At which share of Al replaced by Pb does the lattice parameter c of AlAs (wurtzite) reach 6.620 Å, within 0.020 Å? We answer this with LDA calculations in GPAW. Calculations can be done at 0, 5.56, 12.5 and 25 % only.

A first calculation at 0 % yields 6.537 Å. The starting setting was at the edge of the range, and its value is too low. So the search can only move one way. Next is 5.56 %, with a result of 6.560 Å. A straight line through the last two runs reaches the target at about 20.1 %. The nearest available setting is 25 %. It gives 6.990 Å. The target lies between the results at 5.56 % and 25 %. The next run is at 12.5 %, between the two. It gives 6.614 Å. The target is met within the tolerance, and the search is complete.